The question for In5SbAs2P2 (Imm2) is at which biaxial strain in the (001) plane its volume per atom reaches 29.160 Å³, within 0.080 Å³. We answer it with PBE calculations in VASP. The calculations can only be run at the following settings: -3, -1.5, 0, +1.5 and +3 %.

A first calculation at 0 % yields 29.537 Å³.

Our current result is too high. We know from physics that stretching a crystal usually gives it more volume. This points to -1.5 % as the next setting, and the calculation gives 29.107 Å³.

This agrees with the target within the tolerance, which concludes the search.